We wanted to find the biaxial strain in the (100) plane at which WGe2 (I4/mmm) had a mean nearest-neighbour distance of 2.668 Å, give or take 0.001 Å. For that we ran PBEsol in VASP. Only the settings -0.5, 0, +0.5 and +1 % are admissible for the calculations.

We started at 0 % and got 2.676 Å.
Since stretching a crystal usually moves its atoms apart, and our value was too high, we went to -0.5 % next. It came out at 2.668 Å.
This was close enough to 2.668 Å, so no further runs were needed.